Search for the share of As replaced by Sb at which Al2GaAs2P (Cm) reaches a given mean nearest-neighbour distance

Task: find the share of As replaced by Sb at which the mean nearest-neighbour distance of Al2GaAs2P (Cm) reaches 2.431 Å, within 0.004 Å. Each run calculates the mean nearest-neighbour distance with PBEsol in the unnamed plane-wave code. Only the settings 0, 25, 50, 75 and 100 % are available for runs.

The first run, at 100 %, gives 2.466 Å.
The first run was made at an end of the range, and its value exceeds the target. This leaves settings on one side only, and 75 %, run next, gives 2.445 Å.
The linear estimate from the last two runs is about 58 %. The next run uses the nearest available setting, 50 %, and gives 2.429 Å.
With this result inside the tolerance, the search for 2.431 Å is complete.